Search over pressure for a given density of GaInAg2S4 (I-4)

The runs below seek the pressure at which GaInAg2S4 (I-4) has a density of 5.09 g/cm³, within 0.03 g/cm³. All of them were carried out with PET-OMAD-S in UPET. Runs can be carried out at 0, 1, 2 and 4 GPa and at no other settings.

The first run, at 1 GPa, gives 4.97 g/cm³. The result up to here was too low. Given that pressure raises the density, the appropriate next setting was 4 GPa, and it gave 5.17 g/cm³. From a straight line through the previous two points, the target should lie at about 2.8 GPa. The run at 2 GPa, the closest setting available, returns 5.04 g/cm³. No setting met the tolerance. 2 GPa and 4 GPa are neighbouring settings whose results lie on either side of the target of 5.09 g/cm³, but neither comes close enough. The closer of the two is 2 GPa, with 5.04 g/cm³, and a straight line between the two results reaches the target at about 2.8 GPa.